We search for the share of Na replaced by Li that brings the density of NaRhO2 (R-3m) to 6.319 g/cm³, with a tolerance of 0.010 g/cm³. Each run uses PET-OMAD-S in UPET 0.3.1. Only the settings 0, 33.3, 66.7 and 100 % are available for runs.

We start at 66.7 % and obtain 6.195 g/cm³. The result falls short of the target. A second run at 33.3 % is needed to see the trend, and it yields 6.125 g/cm³. The wrong direction was taken. On the other side, at 100 %, the result is 6.322 g/cm³. The result lies within the tolerance, and the target of 6.319 g/cm³ is met after three runs. The exact value 6.319 g/cm³ would lie at about 99.2 %, interpolating between the runs.